## Finding the biaxial strain in the (0001) plane that gives W4Se7S (P3m1) the wanted mean nearest-neighbour distance

The task is to find the biaxial strain in the (0001) plane at which the mean nearest-neighbour distance of W4Se7S (P3m1) reaches 2.519 Å, within 0.002 Å. We answer this with GFN1-xTB calculations in tblite. Runs can only be done at the following settings: -2.4, -1.2, 0, +1.2 and +2.4 %.

Starting at 0 %, we obtain 2.503 Å. It helps to remember that stretching a crystal usually moves its atoms apart. Our value is too low, so +1.2 % is the next setting on the right side, and it gives 2.511 Å. Fitting a straight line to the last two points gives about +2.4 %. The closest setting we can use is +2.4 %, with a result of 2.520 Å. That falls within the tolerance, so the search is finished.